This section looks at the density of states near the Fermi level of TaN (WC type). We look for the share of N replaced by O where it equals 0.34 states/eV per atom, within 0.01 states/eV per atom. All runs use PBEsol in GPAW 26.7.0. The runs are limited to 0, 5.56, 12.5 and 25 %.

At 0 %, the first run gives 0.06 states/eV per atom.

The search started at one end of the range, and the result was too low. That leaves only the settings on one side. I chose 12.5 % for the next run. The result was 0.17 states/eV per atom.

From the last two runs, a straight line puts the target near 31.8 %. We use 25 %, which is nearest. This gives 0.33 states/eV per atom.

This is within the tolerance of the target, so the search ends.